**A target ionisation energy among films with (11-20) faces**

The task was to identify, among 10 films with (11-20) faces, a crystal with an ionisation energy of 6.048 eV ± 0.040 eV. I calculated candidates one by one using PBEsol in the unnamed code. Earlier calculations provide the band gap for all candidates. I list them here.

```
candidate             crystal structure                     film  band gap (eV)
Ga2In2AsN3(11-20)                   R3m                    3.5 Å           1.66
In20As3P15N2(11-20)                   –   10 Å, N at the surface           0.76
AmRbO2F2(11-20)                    R-3m                    4.2 Å           0.21
Zn3HgS4(11-20)                     P3m1                    7.7 Å           1.91
Si2Ge3C(11-20)                     P3m1                    3.7 Å           0.45
AlInSbAs(11-20)                    P3m1                   13.0 Å           0.78
In20Sb2As3P15(11-20)                  –  10 Å, Sb at the surface           0.89
In4AsP3(11-20)                        –  10 Å, As at the surface           0.94
Mg2ZnCdO4(11-20)                   P3m1                    6.7 Å           1.63
Ga4InP5(11-20)                      R3m                    7.8 Å           1.17
```

Earlier results for films with (11-20) faces show that those with a larger band gap mostly have a higher ionisation energy. I use this to guide the choice. I began with Ga4InP5(11-20), whose ionisation energy I calculated as 5.349 eV. The result is below the target. Next came Ga2In2AsN3(11-20), with a larger band gap of 1.66 eV, which gave 5.524 eV. Since the value falls short of the target, I took Zn3HgS4(11-20), whose band gap is larger at 1.91 eV. The result was 6.049 eV. This is the crystal the search was meant to find, and no further candidates need checking.